### Search for the biaxial strain in the (100) plane that gives HfPtSe4 (C2/m) the wanted volume per atom

The aim is to find the biaxial strain in the (100) plane at which HfPtSe4 (C2/m) has a volume per atom of 23.91 Å³ (within 0.05 Å³), using rev-vdW-DF2 calculations carried out with VASP 6.6.1. Runs are restricted to -2, -1, 0, +1 and +2 %.

Starting at −2 %, the calculation yields 22.96 Å³. It is known that stretching a crystal usually gives it more volume. With the current value too low, 0 % is chosen next and yields 23.49 Å³. A linear estimate from the last two points puts the target near +1.6 %, so the next run is at +2 %, the closest available setting. It yields 23.92 Å³. Since this is within the tolerance, no further runs are needed, and the search is complete after three runs.